Among 10 tin-doped crystals that contain oxygen, we look for a substitution energy of 5.869 eV within 0.200 eV, running SevenNet-0+D3(BJ) calculations in SevenNet for one candidate at a time.

The table shows the change in volume per atom of every candidate, taken from earlier calculations.

<table>
<tr><th>candidate</th><th>crystal structure</th><th>defect</th><th>change in volume (%)</th></tr>
<tr><td>MgZnO2</td><td>P-4m2</td><td>Sn-doped, cell of 32 atoms</td><td>3.341</td></tr>
<tr><td>LaSc2AlO6</td><td>R3</td><td>Sn-doped, cell of 40 atoms</td><td>1.937</td></tr>
<tr><td>Y2O3</td><td>C2/m</td><td>Sn-doped, cell of 30 atoms</td><td>0.493</td></tr>
<tr><td>HfTi3O8</td><td>P2</td><td>Sn-doped, cell of 24 atoms</td><td>1.927</td></tr>
<tr><td>ScInCu2O4</td><td>P-3m1</td><td>Sn-doped, −1% biaxial strain in the (0001) plane, cell of 32 atoms</td><td>-0.089</td></tr>
<tr><td>MgO</td><td>rock salt</td><td>Sn-doped, cell of 32 atoms</td><td>6.361</td></tr>
<tr><td>Al3GaO6</td><td>R3</td><td>Sn-doped, cell of 40 atoms</td><td>3.122</td></tr>
<tr><td>Al2SiO5</td><td>Pnnm</td><td>Sn-doped, cell of 32 atoms</td><td>4.781</td></tr>
<tr><td>K2BaMgP2O8</td><td>P-3m1</td><td>Sn-doped, cell of 42 atoms</td><td>4.671</td></tr>
<tr><td>Al2GaInO6</td><td>R3</td><td>Sn-doped, cell of 40 atoms</td><td>0.051</td></tr>
</table>

The choice follows a trend from earlier results for tin-doped crystals that contain oxygen: where the change in volume per atom is larger, the substitution energy is mostly higher. Our first calculation, for Sn-doped MgZnO2, yields a substitution energy of 1.441 eV. The last value lies below the target, so the next candidate needs a larger change in volume per atom. We choose Sn-doped MgO (6.361 %), which gives 6.280 eV. We are above the target and move to a smaller change in volume per atom: Sn-doped Al2SiO5, at 4.781 %, yields 5.848 eV. The search ends with Sn-doped Al2SiO5, which gives 5.848 eV and meets the target.